Target density for GeO2 (P4_2/mnm): search over biaxial strain in the (001) plane

The search looks for the biaxial strain in the (001) plane that brings the density of GeO2 (P4_2/mnm) to 6.07 g/cm³ within 0.01 g/cm³, using PET-OMat-S calculations in UPET 0.3.1. The available settings are -1.6, -0.8, 0, +0.8 and +1.6 %. Runs at other settings are not possible.

A first run at 0 % yields 5.93 g/cm³. The value is too low, and stretching a crystal usually lowers its density. The next setting is therefore −0.8 %, with a result of 6.00 g/cm³. From a straight line through the last two results, the target lies near −1.60 %. At −1.6 %, the closest available setting, the result is 6.07 g/cm³. This meets the target 6.07 g/cm³ within the tolerance. The search ends here, after three runs.